# A wanted electron affinity and where to find it among films with (001) faces

Using HSE06 in Quantum ESPRESSO, we calculate the electron affinity of 9 films with (001) faces one at a time until we find one that reaches 2.92 eV within 0.10 eV. The geometries entering these calculations come from a prior relaxation with PBE.

Before starting, we list the band gap of each candidate, which is known from earlier calculations.

```
candidate        crystal structure                     film  band gap (eV)
AlPO4(001)                    P2_1                    9.0 Å            5.4
KBH4(001)                    F-43m                   10.0 Å            6.9
CaBr2(001)                       –  11 Å, Ca at the surface            5.2
LuN(001)                 rock salt                   14.3 Å            1.2
Sr2Ca3Br10(001)                  –  11 Å, Sr at the surface            5.1
SrS(001)                 rock salt                   12.1 Å            3.6
CsCl(001)                        –  11 Å, Cs at the surface            5.7
ScN(001)                 rock salt                    6.8 Å            1.2
CsAg2Cl3(001)                    –  11 Å, Ag at the surface            2.6
```

Since earlier results for films with (001) faces mostly pair a larger band gap with a smaller electron affinity, we can use the band gap to steer the search among these candidates.

We start with KBH4(001), whose electron affinity comes out as 0.69 eV.

Since the value is too low, the search turns to a smaller band gap, choosing SrS(001) (3.6 eV). It gives 1.62 eV.

As the last result is too low, we pick ScN(001), whose band gap of 1.2 eV is smaller, and find 2.89 eV.

The calculation for ScN(001) gives 2.89 eV, which meets the target, so the search ends after three runs.